Among 13 crystals of two elements, we look for a bulk modulus of 263.74 GPa within 10.00 GPa, computing each candidate with LDA in the unnamed plane-wave code. We take the mean nearest-neighbour distance of each candidate from earlier calculations and collect it in the table below.

```
candidate  structure  mean nearest-neighbour distance (Å)
LiAg          P4/mmm                                 2.64
LiAg2           P2/m                                 2.67
InSb        wurtzite                                 2.79
CoPt7          Fm-3m                                 2.73
Te2S            Fmmm                                 2.72
BaGe            Cmcm                                 2.97
PdAs2           C2/c                                 2.41
MoO3       ReO3 type                                 1.88
TiO2            C2/m                                 1.84
NbO2            Pa-3                                 2.04
TiNi5          F-43m                                 2.39
Si11C             R3                                 2.14
MgCl2           R-3m                                 2.47
```

Among crystals of two elements, a larger mean nearest-neighbour distance has mostly gone together with a lower bulk modulus in earlier results, and the search makes use of this. We start with InSb. The calculation gives 46.47 GPa. Since the result is too low, we go to a smaller mean nearest-neighbour distance: NbO2, at 2.04 Å, gives 287.38 GPa. Drawing a straight line through the last two results, we expect the target at a mean nearest-neighbour distance of about 2.11 Å. The nearest candidate left is Si11C (2.14 Å), which yields 105.78 GPa. After three runs, we stop the search. Judging from the results and the rule that guides the search, the wanted crystal has a mean nearest-neighbour distance between 2.04 Å and 2.14 Å. No remaining candidate has a mean nearest-neighbour distance in this interval. Of the computed crystals, NbO2 comes closest, with 287.38 GPa.